**A search of crystals that contain cadmium for a given mean nearest-neighbour distance**

Target: a mean nearest-neighbour distance of 2.678 Å, within 0.010 Å, among 13 crystals that contain cadmium. Method: PET-MAD-S 1.6 in UPET 0.3.1, one candidate per run. The mean atomic mass of each candidate is already known and is listed below.

| candidate | mean atomic mass (u) |
|---|---|
| CdHg2S3 (P3m1) | 101.63 |
| Cd3Sn2PbS6 (Pm) | 81.18 |
| ZnCd3Te2S2 (Cmm2) | 90.24 |
| Zn2CdHg3Te6 (P1) | 134.21 |
| Cd4TeSe3 (Pmm2) | 101.77 |
| HgCdTe2 (Pmn2_1) | 142.05 |
| Cd2HgSeS2 (Cm) | 94.75 |
| Cd2HgSeS2 (Imm2) | 94.75 |
| CaCd3Ge (P4/nmm) | 89.99 |
| Cd2SeS (Pmn2_1) | 83.96 |
| Cd2Cu2N (P4/mmm) | 73.18 |
| Cd5Hg3Te8 (Cm) | 136.54 |
| ZnCdTe2 (I-42d) | 108.25 |

In earlier results for crystals that contain cadmium, those with a higher mean atomic mass mostly also had a larger mean nearest-neighbour distance. This trend is used to decide which candidate to try next. Candidate 1 is Cd2SeS, giving 2.572 Å. Since the value is too low, the next crystal should have a higher mean atomic mass. The choice is Cd2HgSeS2 (Cm), at 94.75 u, and it yields 2.567 Å. This runs against the rule of thumb: the result for Cd2HgSeS2 (Cm) lies further from the target. The mean atomic mass is therefore not the only thing that matters, and the search proceeds. Since the value is too low, the next crystal should have a higher mean atomic mass. The choice is ZnCdTe2, at 108.25 u, and it yields 2.698 Å. Assuming a linear relation through the last two results, the target corresponds to a mean atomic mass of about 106.19 u. The remaining candidate closest to this is Cd4TeSe3, with a mean atomic mass of 101.77 u, and it yields 2.683 Å. That is within the tolerance, so this is the crystal the search was meant to find.